Finding the shear strain between [001] and [100] that gives Mg3ZnO4 (Pmmm) the wanted mean nearest-neighbour distance

So here's the problem: for Mg3ZnO4 (Pmmm), what shear strain between [001] and [100] gives a mean nearest-neighbour distance of 2.082 Å, to within 0.002 Å? We'll work it out with rigid-ion Morse calculations in LAMMPS. The set of possible runs is limited to 0, +1.12, +2.25 and +3.38 %.

We start at 0 % and get 2.103 Å. So the opening run was at the edge of the range, and it gave too high a value. There is no room to go further out, which means every remaining candidate is on one side. We take +1.12 % next and get 2.094 Å. A linear estimate from the last two points puts the target near +2.6 %. So we go to +2.25 %, the closest available setting, and get 2.082 Å. That is within the tolerance, so the search ends here, after three runs.

The runs from the steps above are collected in the table below, in order.

| strain (%) | mean nearest-neighbour distance (Å) |
|---|---|
| 0 | 2.103 |
| 1.12 | 2.094 |
| 2.25 | 2.082 |